### Reaching a target mean nearest-neighbour distance for HfWO4 (Pc) by adjusting the biaxial strain in the (010) plane

We want the mean nearest-neighbour distance of HfWO4 (Pc) to equal 2.0525 Å, within 0.0007 Å. The setting we vary is the biaxial strain in the (010) plane. Each run is a PBE calculation in VASP. Only the following settings can be chosen for a run: -1.6, -0.8, 0, +0.8 and +1.6 %.

We begin at 0 %. The first run gives 2.0589 Å. The current value is too high. Here the physics helps, since stretching a crystal usually moves its atoms apart. The next setting is therefore -0.8 %. It gives 2.0556 Å. Draw a straight line through the last two runs. It reaches the target at about -1.55 %. The nearest available setting is -1.6 %, which gives 2.0524 Å. This value lies within the tolerance. The search ends after three runs.